Using UPET 0.3.1 with PET-OMAD-S, we search for the biaxial strain in the (010) plane at which the minimum optical phonon frequency of WMo (Cmmm) equals 139.4 cm⁻¹ within 1.0 cm⁻¹. The runs are restricted to -1.5, -0.75, 0, +0.75 and +1.5 %, and no other settings can be used.

At 0 %, the first calculation gives 151.8 cm⁻¹. This lies above the target, and one point alone does not tell us which way to move. At −1.5 % we obtain 166.1 cm⁻¹. From a straight line through the two most recent points, the target lies near +1.30 %. At +1.5 %, the nearest available setting, the result is 139.2 cm⁻¹. This result is close enough to the target, so no further runs are needed.